## Setting the minimum direct gap of SiGeO4 (P321) by biaxial strain in the (0001) plane

For SiGeO4 (P321), the biaxial strain in the (0001) plane is sought that brings the minimum direct gap to 5.99 eV, within 0.01 eV, using HSE06@PBE calculations in GPAW. Before these calculations, all structures had been relaxed with r2SCAN. The accessible settings are limited to -2.4, -1.6, -0.8 and 0 %.

The first run, at 0 %, gives 5.92 eV.

Starting from an end of the range gave a value that was too low. All remaining settings lie on one side, and -1.6 % is next. The result is 5.99 eV. This matches the target within the tolerance. The search ends here, after two runs.